I am searching 13 crystals that contain nitrogen for a minimum direct gap of 4.199 eV, within 0.100 eV, calculating one candidate at a time with r2SCAN in VASP 6.6.1. I used structures relaxed beforehand with PBEsol. I list the known mean atomic mass of every candidate here:

```
candidate          mean atomic mass (u)
Sc2GaIn2N5 (R3m)                  45.93
Sc3Al2N5 (Immm)                   25.89
ScGaN2 (P2/m)                     35.67
LiH2N (I-4)                        5.74
Si3Pb3N8 (P-6)                    58.42
P3N5 (Imm2)                       20.37
Sc2GaInN4 (R-3m)                  41.31
AlGa2P2N (Imm2)                   40.40
ScGaN2 (P-3m1)                    35.67
Zr3Ge3N8 (R3)                     43.12
Li12WMoN8 (P-4m2)                 21.60
YAl2InN4 (P2/m)                   39.21
Ga3AlN4 (Pm)                      36.52
```

For crystals that contain nitrogen, earlier results suggest that when the mean atomic mass is higher, the minimum direct gap is mostly smaller. That guides my next pick. For YAl2InN4, the first candidate, the result is 2.069 eV. That is too low, so next is a crystal with a lower mean atomic mass: P3N5, at 20.37 u. It gives 3.839 eV. Too low. I moved to LiH2N, whose mean atomic mass is lower (5.74 u), and got 4.146 eV. Close enough to 4.199 eV. This is the one.